### Finding the pressure that gives NdTaZnPbO6 (F-43m) a target mean nearest-neighbour distance

For NdTaZnPbO6 (F-43m), I searched for the pressure that brings the mean nearest-neighbour distance to 2.117 Å ± 0.003 Å. All runs used PBE in VASP 6.6.1. In this setup, runs are possible only at 0, 5, 10, 15 and 20 GPa.

The first run, at 20 GPa, gave 2.103 Å.

So far the result is too low. It is known that pressure usually brings the atoms closer together. On that basis I continued with 10 GPa, which gave 2.129 Å.

The linear estimate from the two latest runs is 14.6 GPa. Taking the nearest setting, 15 GPa, I obtained 2.115 Å.

The result lies within the tolerance of the target, so no further runs are needed.